## Selecting from crystals of space group P1 by Young's modulus

Here the search runs over 11 crystals of space group P1, seeking a Young's modulus of 80.0 GPa within 8.0 GPa. We compute one candidate at a time, with PET-OMat-S in UPET.

We already have the volume per atom for each candidate from previous calculations:

```
candidate      volume per atom (Å³)
Hg4TeSeS2                      30.3
SiGe2Pb                        27.1
BeCu2GeTeSe3                   22.1
Al3In2BN6                      11.1
Fe4SbAs3S4                     15.0
Zn4TeSe2S                      24.2
AlGa3Sb2As2                    26.9
Mg3ZnGe2Sn2N8                  13.1
ZnCu2SnTeSe2S                  24.2
YSc2GaN4                       12.3
MgZnCd2Se4                     27.5
```

Among crystals of space group P1, a larger volume per atom has mostly gone together with a lower Young's modulus in earlier results, and we use this to choose.

Our first choice is Mg3ZnGe2Sn2N8. Its Young's modulus is 186.9 GPa.

Too high. The next candidate, BeCu2GeTeSe3, has a larger volume per atom (22.1 Å³) and gives 76.2 GPa.

This is the crystal we were looking for, and the search ends here.